### Search among crystals of four elements for a given mean nearest-neighbour distance

I want to find which of the 9 crystals of four elements reaches a mean nearest-neighbour distance of 2.464 Å, within 0.020 Å. To answer this I calculate one candidate at a time with N12-SX in VASP.

The mean atomic mass is already known for every candidate and is listed below.

\begin{tabular}{lrr}
\hline
candidate & structure & mean atomic mass (u) \\
\hline
Ca2MgSbN & P4/mmm & 48 \\
Ca2MgPN & P4/mmm & 30 \\
KLiHgTe2 & I-4m2 & 100 \\
In3AgAs2Se2 & P-4m2 & 95 \\
Al3AgAs2Se2 & P-4m2 & 62 \\
KLiCdTe2 & I-4m2 & 83 \\
Ca2MgAsN & P4/mmm & 39 \\
KLiZnTe2 & I-4m2 & 73 \\
KLiMgTe2 & I-4m2 & 65 \\
\hline
\end{tabular}

For crystals of four elements, earlier results link a higher mean atomic mass to a larger mean nearest-neighbour distance in most cases. That guided which candidate I took.

First run: KLiCdTe2, giving 3.040 Å.

The value lies above the target, which points to a lower mean atomic mass. The next candidate is Ca2MgPN, with 30 u, and it yields 2.391 Å.

Linear estimate from the last two results: a mean atomic mass of about 36 u. Nearest remaining candidate: Ca2MgAsN, with 39 u. Result: 2.417 Å.

Since the result is below the target, I picked a crystal with a higher mean atomic mass: Ca2MgSbN, at 48 u. It gives 2.484 Å.

This is the crystal I was looking for, so the search ends here.